The task is to find the strain along [100] under uniaxial stress giving Zr5C2N3 (C2/m) a density of 7.113 g/cm³, to within 0.006 g/cm³. Runs are done with PBEsol in Quantum ESPRESSO 7.5. The available settings are limited to -0.75, 0, +0.75 and +1.5 %.

The first run, at +0.75 %, gives 7.096 g/cm³.

It is known that stretching a crystal usually lowers its density. With the value too low, the next setting is 0 %, and it gives 7.127 g/cm³.

Outcome: no suitable setting. The results for the neighbours 0 % and +0.75 % enclose 7.113 g/cm³, both outside the tolerance. 0 % is closest, giving 7.127 g/cm³. The line through both results meets the target at roughly +0.34 %.